## Finding the strain along [0001] under uniaxial stress at which GaBAs2 (R3m) reaches a set mean nearest-neighbour distance

Using PET-OMat-S in UPET 0.3.1, runs at several settings of strain along [0001] under uniaxial stress are made until the mean nearest-neighbour distance of GaBAs2 (R3m) lies within 0.001 Å of 2.205 Å. Only the following settings are available: -1.5, 0, +1.5 and +3 %.

At 0 %, the first run gives 2.196 Å.

Known from physics: stretching a crystal usually moves its atoms apart. With the current value too low, the search moves to +1.5 % and obtains 2.205 Å.

This is within the tolerance, so the search ends here.